For Rh (fcc), we search for the biaxial strain in the (001) plane that gives an electron mean free path at 300 K of 8.9 nm within 0.1 nm. The calculations use PBEsol in the unnamed code. Calculations are possible at -1.6, -0.8, 0, +0.8 and +1.6 % and at no intermediate or further settings.

The first run, at 0 %, gives 8.5 nm. This lies below the target, and a single run does not show which way to go, so we make a second run at −0.8 %, which gives 8.7 nm. Drawing a straight line through the last two results, we expect the target at about −1.60 %. The nearest setting, −1.6 %, yields 8.9 nm. This is close enough to the target of 8.9 nm, which ends the search after three runs.